At which pressure does the density of SnPb6S7 (R-3m) reach 7.013 g/cm³, within 0.030 g/cm³? PBE calculations in VASP 6.6.1 answer this. The entries for this crystal cover 0, 1.5, 3 and 4.5 GPa and no other settings.

Starting at 4.5 GPa, the run gives 7.553 g/cm³. The current result is too high, and pressure raises the density. The search therefore moves to 1.5 GPa. This gives 7.212 g/cm³. A straight line through the last two runs reaches the target at about -0.3 GPa. The nearest available setting, 0 GPa, gives 7.021 g/cm³. This value is close enough to 7.013 g/cm³, so no further runs are needed. Total: three runs.

All runs described above are listed below in the order in which they were made.

| pressure (GPa) | density (g/cm³) |
|---|---|
| 4.5 | 7.553 |
| 1.5 | 7.212 |
| 0 | 7.021 |